The task is to find which of 10 crystals with the Heusler structure that contain gold has an elastic constant C44 of 59.5 GPa, to within 1.0 GPa. Calculations with PET-OMAD-S in UPET 0.3.1 give the elastic constant C44 of one candidate at a time. Earlier calculations supply the mean nearest-neighbour distance for all candidates, and the table below lists them.

| candidate | mean nearest-neighbour distance (Å) |
|---|---|
| Zn2AgAu | 2.700 |
| HfInAu2 | 2.897 |
| LiZn2Au | 2.647 |
| MgAg2Au | 2.806 |
| HfGaAu2 | 2.834 |
| TiAlAu2 | 2.760 |
| YAu2Sn | 2.999 |
| ZrInAu2 | 2.907 |
| TiInAu2 | 2.839 |
| HfAlAu2 | 2.831 |

The search draws on a trend among crystals with the Heusler structure that contain gold: in earlier results, those with a larger mean nearest-neighbour distance mostly show a lower elastic constant C44. We begin with ZrInAu2 and obtain 52.3 GPa. Too low, so we pick a crystal with a smaller mean nearest-neighbour distance. The choice is HfGaAu2, at 2.834 Å, which gives 25.3 GPa. Against expectation, HfGaAu2 lands further from the target. The mean nearest-neighbour distance alone does not govern the result, so we keep searching. Since the value is too low, the search moves to LiZn2Au, whose mean nearest-neighbour distance is smaller at 2.647 Å. Its result is 62.9 GPa. A linear estimate calls for a mean nearest-neighbour distance of about 2.664 Å. The nearest candidate still untried is Zn2AgAu, at 2.700 Å, and its result is 59.3 GPa. With this result, the search has found the crystal it looks for.